The question is which share of F replaced by H gives NaF (rock salt) a Debye temperature of 494 K, to within 2 K, and it is answered by PBEsol calculations in VASP 6.6.1. Here the available settings are 0, 25, 50, 75 and 100 %, and results exist for no others.

At 25 %, the first run gives a value of 483 K.

The value is below the target, but one run alone does not show the direction, so we try 75 % next and obtain 493 K. That is close enough to the target, and the search is complete after two runs.